**Finding the pressure that gives TiSi (Pnma) the wanted shortest interatomic distance**

To find at which pressure the shortest interatomic distance of TiSi (Pnma) comes to 2.397 Å, within 0.001 Å, we ran calculations with PBEsol in the unnamed code. Calculations can be run only at the following settings: -2, -1, 0, 0.3, 0.7, 1.5, 3, 5 and 7.5 GPa.

At 1.5 GPa, the first calculation gives 2.384 Å. So far the result is too low. It is known that pressure usually brings the atoms closer together, and this points to −1 GPa as the next setting. That run gives 2.395 Å. The result moved toward the target but did not reach it. Continuing in the same direction, the run at −2 GPa gives 2.400 Å. Between −2 GPa and −1 GPa, two adjacent settings, the result passes through 2.397 Å, yet neither setting lands within the tolerance. The closest result is 2.395 Å, from −1 GPa. A linear estimate places 2.397 Å at roughly −1.40 GPa.